Target mean nearest-neighbour distance among crystals with the rock-salt structure that contain antimony

Using SevenNet-0 in SevenNet, we look through 8 crystals with the rock-salt structure that contain antimony one by one for a mean nearest-neighbour distance of 3.2074 Å, within 0.0100 Å. The table below gives the mean atomic mass of each candidate, which is already known.

| candidate | mean atomic mass (u) |
|---|---|
| InSb | 118.29 |
| NdSb | 133.00 |
| GaSb | 95.74 |
| AlSb | 74.37 |
| SnSb | 120.23 |
| YSb | 105.33 |
| CeSb | 130.94 |
| ScSb | 83.36 |

In earlier work on crystals with the rock-salt structure that contain antimony, the mean nearest-neighbour distance has generally been larger where the mean atomic mass is higher, so we pick candidates with that in mind. For GaSb, the first candidate, the calculated mean nearest-neighbour distance is 2.8974 Å. The value falls short of the target, which points to a higher mean atomic mass. The next candidate is NdSb, with 133.00 u, giving 3.2047 Å. This is the crystal in question, found after two runs.